### Crystals of space group R3m: search for a set elastic constant C12

The aim was to find which of 11 crystals of space group R3m had an elastic constant C12 of 30.39 GPa, within 1.00 GPa. The elastic constant C12 was calculated with PBE+D3(BJ) in VASP, one candidate at a time.

Values of the mean nearest-neighbour distance, taken from earlier calculations, were available for all candidates and are listed below.

| candidate | mean nearest-neighbour distance (Å) |
|---|---|
| InTe | 2.825 |
| MoSe2 | 2.528 |
| In2SeS | 2.598 |
| NiICl | 2.535 |
| Mg2AsBr | 2.552 |
| WS2 | 2.407 |
| Bi2Te2Se | 3.023 |
| Al2PBr | 2.486 |
| ScBiTe2S | 2.845 |
| TaS2 | 2.465 |
| Mg2SbI | 2.763 |

In earlier results for crystals of space group R3m, those with a larger mean nearest-neighbour distance had mostly shown a lower elastic constant C12. The candidates were selected on this basis.

The first candidate was WS2, with an elastic constant C12 of 54.99 GPa.

This was too high, so a crystal with a larger mean nearest-neighbour distance came next: Mg2SbI, with 2.763 Å. It gave 30.07 GPa.

This crystal was the one sought, and no further candidates were examined.